The search covers 11 crystals with the wurtzite structure for a longitudinal speed of sound of 7.3 km/s, within 0.4 km/s. Each candidate is run separately with PBE in Quantum ESPRESSO. The table lists the volume per atom of each candidate, as known from earlier calculations.

| candidate | volume per atom (Å³) |
|---|---|
| BN | 5.967 |
| LiBr | 25.656 |
| GaN | 11.750 |
| LiI | 33.429 |
| AlN | 10.671 |
| ZnS | 20.153 |
| InAs | 29.409 |
| ZnSe | 23.524 |
| BeO | 7.027 |
| CdTe | 36.398 |
| CdSe | 29.866 |

For crystals with the wurtzite structure, earlier results suggest that the longitudinal speed of sound is mostly lower where the volume per atom is larger, so the choice follows the volume per atom. First candidate: BeO, with a longitudinal speed of sound of 11.9 km/s. To come down, the next choice is ZnSe, whose volume per atom of 23.524 Å³ is larger. It gives 4.3 km/s. From the last two results, a straight line points to a volume per atom near 17.012 Å³. ZnS is nearest among those left, with 20.153 Å³, and gives 5.3 km/s. A straight line through the last two results puts the target at a volume per atom of about 13.411 Å³. Of those left, GaN comes nearest (11.750 Å³) and gives 7.3 km/s. This crystal is the one the search was looking for.